### Screening arsenic-doped crystals for a prescribed maximum gap near the Fermi level

Which of the 9 arsenic-doped crystals has a maximum gap near the Fermi level of 1.04 eV? A result within 0.02 eV is accepted, and the maximum gap near the Fermi level is obtained for each candidate separately from PBE+D3(BJ) calculations in VASP. The table below lists the change in volume per atom of the candidates, taken from earlier calculations.

```
candidate   crystal structure                      defect  change in volume (%)
Bi2TeSe2                 R-3m  As-doped, cell of 35 atoms                −1.770
ZrHf2Se4S2                 Cm  As-doped, cell of 27 atoms                −1.355
W2SeS3                  P-6m2  As-doped, cell of 36 atoms                 0.024
Sb2Te2S                   R3m  As-doped, cell of 35 atoms                −1.497
WS2                  P6_3/mmc  As-doped, cell of 24 atoms                −0.070
Ga3InS4                  P3m1  As-doped, cell of 32 atoms                 0.691
MoSeS                      Cm  As-doped, cell of 24 atoms                −0.477
SbSI                     Pnma  As-doped, cell of 24 atoms                 0.809
W2TeS3                   P3m1  As-doped, cell of 24 atoms                −0.040
```

Earlier results for arsenic-doped crystals show a tendency for a larger change in volume per atom to go with a larger maximum gap near the Fermi level, and this tendency guides the search.

A first calculation is made for As-doped WS2, giving 0.68 eV. This is too low, so a crystal with a larger change in volume per atom is taken next: As-doped SbSI, whose change in volume per atom is 0.809 %. It gives 1.04 eV. This crystal meets the target within the tolerance, and no further candidates are examined after two runs.